For TiSnSe4 (P3m1), we look for the strain along [0001] under uniaxial stress that brings the volume per atom to 23.34 Å³, to within 0.02 Å³, using LDA calculations in CP2K. Runs can be done only at 0, +0.75, +1.5 and +2.25 %, and at no other settings.

Run one is at 0 % and comes out at 22.92 Å³. The current value is too low. It is known that stretching a crystal usually gives it more volume, so +1.5 % is the sensible next setting. It gives 23.20 Å³.

By a linear estimate from the last two points, the target sits at about +2.25 %. The run at +2.25 %, the closest available, gives 23.35 Å³. Close enough to 23.34 Å³, so no further runs are needed.